I looked for the biaxial strain in the (001) plane at which the volume per atom of CdAg2 (Immm) reaches 18.51 Å³, within 0.04 Å³, by calculating it with PET-OMat-S in UPET 0.3.1. Only -2.4, -1.2, 0, +1.2 and +2.4 % can be used as settings.

A first run at +1.2 % results in 19.09 Å³. I found the value to be too high. As stretching a crystal usually gives it more volume, the next setting to try was −1.2 %, and it gave 18.65 Å³.

A linear estimate from the last two points gives about −2.0 %, so I chose the nearest available setting, −2.4 %. This yields 18.52 Å³. That is close enough to the target of 18.51 Å³, and no further runs were needed.